The question to be answered is which of 13 films with (11-20) faces that contain arsenic has an electron affinity of 4.51 eV, within 0.08 eV. The electron affinity is calculated for one candidate at a time with HSE06@PBE in GPAW. Prior to these calculations, each crystal structure was relaxed with r2SCAN.

The band gap of each candidate is known from earlier calculations and is listed in the table below.

| candidate | crystal structure | film | band gap (eV) |
|---|---|---|---|
| Al2InAs3(11-20) | P3m1 | 6.2 Å | 1.103 |
| Ga3AlAs4(11-20) | P3m1 | 4.0 Å | 2.551 |
| RbAsF6(11-20) | R-3 | 7.6 Å | 8.231 |
| Ga2AsP(11-20) | R3m | 5.9 Å | 0.962 |
| MgBe2As2(11-20) | P-3m1 | 15.1 Å | 1.248 |
| In2AsP(11-20) | R3m | 8.5 Å | 1.602 |
| CsAsF6(11-20) | R-3 | 3.7 Å | 8.346 |
| AlInAsP(11-20) | P3m1 | 8.2 Å | 2.377 |
| KAsF6(11-20) | R-3 | 7.4 Å | 8.123 |
| AlGaInAs3(11-20) | P3m1 | 4.2 Å | 2.406 |
| AlAs(11-20) | wurtzite | 14.0 Å | 2.122 |
| CaBe2As2(11-20) | P-3m1 | 7.7 Å | 2.103 |
| Al2GaAs3(11-20) | P3m1 | 8.0 Å | 1.795 |

Earlier results for films with (11-20) faces that contain arsenic show that those with a larger band gap mostly have a smaller electron affinity. This is used to guide the choice of the next candidate.

The first candidate chosen is RbAsF6(11-20). Its electron affinity is calculated as 3.07 eV. As the result is too low, CaBe2As2(11-20) is taken next, its band gap of 2.103 eV being smaller. The calculation gives 2.31 eV. The outcome for CaBe2As2(11-20) moves away from the target, so the band gap is seen to be an imperfect guide. The search is continued with the remaining candidates. Since the result falls short of the target, the next candidate should have a smaller band gap. Al2InAs3(11-20) is chosen (1.103 eV), and 4.55 eV is obtained. The crystal sought has thus been found, after three runs.